Task: among 10 crystals of space group F-43m that contain tin, find one with a bulk modulus of 109.8 GPa, within 3.0 GPa. The bulk modulus is calculated one candidate at a time with MACE-MPA-0 in MACE.

Earlier calculations give the mean nearest-neighbour distance of each candidate:

| candidate | mean nearest-neighbour distance (Å) |
|---|---|
| NiCuAgSn | 2.714 |
| Mg4TiSnO8 | 1.966 |
| BaSnSO6 | 1.878 |
| Si7SnC8 | 1.914 |
| LiAgPtSn | 2.817 |
| Mg4SiSnO8 | 1.891 |
| LiMgPdSn | 2.819 |
| SnSiO4 | 1.671 |
| LiAlPtSn | 2.783 |
| BaSrTiSnO6 | 2.168 |

Earlier results for crystals of space group F-43m that contain tin show that a larger mean nearest-neighbour distance mostly goes with a lower bulk modulus. This guides the choice. Mg4TiSnO8 comes first, with a bulk modulus of 144.8 GPa. The last result is above the target, so the search moves to a larger mean nearest-neighbour distance. NiCuAgSn, with 2.714 Å, gives 108.7 GPa. That matches 109.8 GPa within the tolerance, so this is the crystal.